# Screening crystals that contain indium for a target shear modulus

This search covers 11 crystals that contain indium and targets a shear modulus of 54 GPa within 3 GPa. The shear modulus is calculated for each candidate in turn, with SevenNet-0 in SevenNet. Earlier calculations provide the following volumes per atom for the candidates.

```
candidate     structure  volume per atom (Å³)
Al2Ga9InN12          Cm                 11.84
Al3In3SbAs4P         Cm                 26.85
MnInNi2        P4_2/mmc                 14.06
In2TeS             R-3m                 27.27
Mg2GaIn3O8         R-3m                 12.71
GaIn2BiS6            R3                 22.95
In2Sn2IBrO6        Fmmm                 17.18
Sc2InBN4         P4/mmm                 11.34
In6AsP5           P-4m2                 26.87
La2AlInO6           R-3                 12.80
In8Cu2AgAu         P422                 21.91
```

Among crystals that contain indium, a larger volume per atom has mostly gone with a lower shear modulus in earlier results. We use this to pick candidates.

1. MnInNi2 comes first, and its shear modulus is 26 GPa.
2. The result is below the target. Next is Al2Ga9InN12, with a smaller volume per atom of 11.84 Å³, giving 88 GPa.
3. Drawing a straight line through the latest two results gives a volume per atom of about 13.06 Å³. We calculate La2AlInO6 (12.80 Å³) and obtain 50 GPa.
4. The last two results point, on a straight line, to a volume per atom of about 12.70 Å³. The nearest remaining crystal is Mg2GaIn3O8, with 12.71 Å³, giving 53 GPa.

That matches the target of 54 GPa, so this is the crystal sought.